Calculations with VASP at the mBJ level are used to find the biaxial strain in the (001) plane at which AlGaIn2N4 (Pc) has a band gap of 1.861 eV ± 0.010 eV. The calculations use structures previously relaxed with PBEsol. No runs are provided outside the set -1.6, -0.8, 0, +0.8 and +1.6 %.

Run 1: 0 %, result 1.936 eV.

This is too high. A single run does not show which direction lowers the value, so a second run is made at -1.6 %. It gives 2.011 eV.

The last two runs, joined by a straight line, give an estimate of +1.60 %. At +1.6 %, the nearest setting available, the result is 1.767 eV.

Since the target is bracketed by 0 % and +1.6 %, +0.8 % is tried next. It gives 1.857 eV.

That lies within the tolerance, so no further runs are made.